The aim of this numerical experiment is to find, among 10 crystals of space group R-3m, one whose transverse speed of sound is 1.610 km/s within 0.070 km/s. The transverse speed of sound is calculated with MACE-MPA-0 in MACE, one candidate at a time. To guide the search, we use the mean atomic mass, which is known for each candidate and is shown below.

| candidate | mean atomic mass (u) |
|---|---|
| LiAsO2 | 28.46 |
| TaCu | 122.25 |
| Sn2SeO3 | 60.73 |
| Mg2SeS | 39.91 |
| Mn2GaTlNi4 | 77.34 |
| Ni3IrSi8 | 49.41 |
| LiSbO2 | 40.17 |
| LiPO2 | 17.48 |
| TiNbO4 | 34.13 |
| InAuS2 | 93.98 |

The choice of candidate follows a trend seen in earlier results for crystals of space group R-3m: where the mean atomic mass is higher, the transverse speed of sound is mostly lower. The calculation for Mg2SeS, the first candidate, yields 3.621 km/s. To bring the value down toward the target, a crystal with a higher mean atomic mass is chosen next: TaCu, at 122.25 u, which gives 1.601 km/s. This lies within the tolerance around the target of 1.610 km/s, so this crystal is the one sought, found after two runs.